Which strain along [001] under uniaxial stress brings the band gap of ZrHfO4 (I4_1/a) to 4.40 eV, within 0.01 eV? PBE calculations in Quantum ESPRESSO 7.5 are made at several settings to find out. The available settings are limited to -0.8, 0, +0.8 and +1.6 %.

Starting at 0 % gives a value of 4.35 eV.

The value is below the target. To find the direction, a second run is made at +1.6 %, giving 4.40 eV. The target of 4.40 eV is met within the tolerance, and the search is complete.